The task is to find which of 16 crystals that contain scandium has a mean nearest-neighbour distance of 2.530 Å, within 0.030 Å. The mean nearest-neighbour distance is calculated for one candidate at a time with PET-OMAD-S in UPET 0.3.1. The mean atomic mass of each candidate, known beforehand, is given in the table below.

| candidate | mean atomic mass (u) |
|---|---|
| Sc4Ga3BN8 (Pm) | 32.0 |
| Sc3InB (Pm-3m) | 52.1 |
| ScAgSn (P-62m) | 90.5 |
| ScGa2InN4 (R3m) | 44.4 |
| Sc5AlN6 (R32) | 28.0 |
| Sc2Al3In3N8 (Cmm2) | 39.2 |
| LaSc6InN8 (C2/m) | 39.7 |
| Sc3InN4 (C2/m) | 38.2 |
| Sc6InN7 (R-3m) | 34.5 |
| ScGaO3 (R32) | 32.5 |
| ScGa3 (Cu3Au type) | 63.5 |
| YSc3Al2N6 (P3m1) | 30.1 |
| YScGa2N4 (P4/mmm) | 41.2 |
| Sc2AlP3 (P-6m2) | 35.0 |
| Sc2ZnSnN4 (Pm) | 41.3 |
| Sc2GaInO6 (R3) | 37.0 |

Among crystals that contain scandium, a higher mean atomic mass has in earlier results mostly gone with a larger mean nearest-neighbour distance, and the selection is made accordingly. For LaSc6InN8, the first candidate, the calculation gave 2.209 Å. The result falls short of the target. The next candidate is therefore Sc3InB, whose mean atomic mass is higher at 52.1 u. Its result was 2.510 Å. This identifies the crystal in question, and no further candidates were examined.